The strain along [001] under uniaxial stress at which SrCoNO2 (P4/mmm) has a net spin moment per atom of 0.058 μB (tolerance 0.005 μB) is determined from a series of PBEsol calculations with Quantum ESPRESSO. Calculations are available only at -1, 0, +1 and +2 %.

Starting at 0 %, the value obtained is 0.076 μB.

The result lies above the target. To find out which way the value moves, a run at −1 % is made, giving 0.060 μB. This satisfies the tolerance for the target value 0.058 μB, and the search ends after two runs.